We are given 14 crystals that contain tellurium and need one with a band gap of 0.729 eV, to within 0.030 eV. Candidates are calculated one by one using HSE06@PBE in GPAW 26.7.0. These values were computed on structures relaxed beforehand with r2SCAN+D3(BJ).

We start from the mean atomic mass, which is known for all candidates:

\begin{tabular}{lrr}
\hline
candidate & structure & mean atomic mass (u) \\
\hline
BiSbTe3 & P2/m & 143 \\
Bi2Te2O & P4/nmm & 138 \\
BiSbTe2Se & Cm & 133 \\
Sb4Te2SeS3 & Pm & 92 \\
Ga3Te2Se & C2/m & 91 \\
BiSbTe3 & C2/m & 143 \\
W4Te3Se5 & Cm & 126 \\
Ga2In2Te2SeS & Cm & 92 \\
Bi2Sb2Te5Se & Pm & 138 \\
Ga6In2Te3Se5 & P3m1 & 89 \\
As2Te3 & C2/m & 107 \\
Ga2TeS & R3m & 75 \\
W3MoTe2Se5S & Pm & 111 \\
GaInTe2 & P6\_3mc & 110 \\
\hline
\end{tabular}

For crystals that contain tellurium, a higher mean atomic mass mostly goes with a smaller band gap, as earlier results show. We use this to choose. For BiSbTe3 (P2/m), the first candidate, the result is 0.583 eV. As the value falls short of the target, the next candidate should have a lower mean atomic mass. This is W4Te3Se5, at 126 u, which gives 1.276 eV. To bring the result down, the search picks a crystal with a higher mean atomic mass: Bi2Te2O (138 u). It gives 0.717 eV. That result matches the target of 0.729 eV, and the search stops after three runs.